**Screening crystals that contain gold for a chosen maximum zone-centre phonon frequency without LO shift**

Among 13 crystals that contain gold, one with a maximum zone-centre phonon frequency without LO shift of 264 cm⁻¹, within 5 cm⁻¹, is sought. Candidates are calculated one at a time with PET-OMat-S in UPET.

The volume per atom of each candidate, known from earlier calculations, is listed below.

| candidate | volume per atom (Å³) |
|---|---|
| AlCu2Au (Heusler) | 14.08 |
| K5AuSb2 (R-3m) | 37.99 |
| TiCu2Au (P4/mmm) | 14.63 |
| Ag3Au3Sb2 (P-6m2) | 19.86 |
| Zn2CoAu (P4/mmm) | 13.99 |
| InAuSeS (R3m) | 21.42 |
| In2AgAuSn2 (P-6m2) | 24.32 |
| VZn2Au (P4/mmm) | 15.10 |
| LaCoAuGe2 (I-4m2) | 19.44 |
| In4NiAu (P4/mmm) | 22.35 |
| CoAuTe4 (P2_1/c) | 24.36 |
| CrAuS2 (P-3m1) | 17.44 |
| LiMgAuPd (F-43m) | 16.29 |

Among crystals that contain gold, a larger volume per atom has mostly come with a lower maximum zone-centre phonon frequency without LO shift in earlier results, which guides the selection.

The search starts with LiMgAuPd, which gives 343 cm⁻¹. Too high. Moving to a larger volume per atom, the next candidate is CoAuTe4 (24.36 Å³), which gives 192 cm⁻¹. A straight line through the last two results puts the target at a volume per atom of about 20.51 Å³. Of the crystals left, Ag3Au3Sb2 comes nearest, at 19.86 Å³, and gives 133 cm⁻¹. Against expectation from the volume per atom, the result for Ag3Au3Sb2 lies further from the target. Further candidates follow. Since the result is too low, CrAuS2 is taken next, with its smaller volume per atom of 17.44 Å³. It gives 266 cm⁻¹. This crystal is therefore the one sought, found after four runs.